A substitution energy of 0.643 eV, within 0.030 eV, is looked for among 12 tellurium-doped crystals. Candidates are calculated singly with PET-MAD-S 1.6 in UPET.

For reference, change in volume per atom is listed below for all candidates, taken from calculations made earlier.

| candidate | crystal structure | defect | change in volume (%) |
|---|---|---|---|
| AlGa2As3 | Imm2 | Te-doped, +0.75% biaxial strain in the (001) plane, cell of 30 atoms | 1.37 |
| MgCuAs | P4/nmm | Te-doped, cell of 24 atoms | 3.52 |
| Al2AsP | Cm | Te-doped, cell of 48 atoms | 1.08 |
| Bi2Se | I4_1/amd | Te-doped, cell of 24 atoms | 1.19 |
| RbGaSbH | P3m1 | Te-doped, cell of 36 atoms | 0.61 |
| GaP | zinc blende | Te-doped, cell of 32 atoms | 2.42 |
| B2PN | P3m1 | Te-doped, cell of 48 atoms | 3.04 |
| BiAsSe | Pnma | Te-doped, cell of 24 atoms | 1.29 |
| ZnCdSeS | P3m1 | Te-doped, cell of 36 atoms | 2.05 |
| ZnGeSb2 | I-42d | Te-doped, cell of 32 atoms | 0.67 |
| GaIn2Sb3 | Imm2 | Te-doped, cell of 30 atoms | 0.76 |
| Cd3Hg3Se5S | P3m1 | Te-doped, cell of 36 atoms | 1.15 |

Previous calculations on tellurium-doped crystals mostly show a higher substitution energy for those with a larger change in volume per atom. The search was guided accordingly.

For Te-doped Al2AsP, the first candidate, a substitution energy of 0.289 eV is calculated. With the result below the target, Te-doped BiAsSe is calculated next, as its change in volume per atom of 1.29 % is larger. This yields -0.030 eV. With Te-doped BiAsSe, the result moved away from the target instead of toward it. The change in volume per atom is evidently not all that counts, and further candidates are tried. Since the value is too low, a larger change in volume per atom is looked for. Te-doped ZnCdSeS (2.05 %) is chosen and gives 0.525 eV. Fitting a straight line to the last two results gives a change in volume per atom of about 2.21 %. So Te-doped GaP is next, at 2.42 %. Its result is 0.634 eV. This crystal matches the target of 0.643 eV within the tolerance and is taken as the result of the search.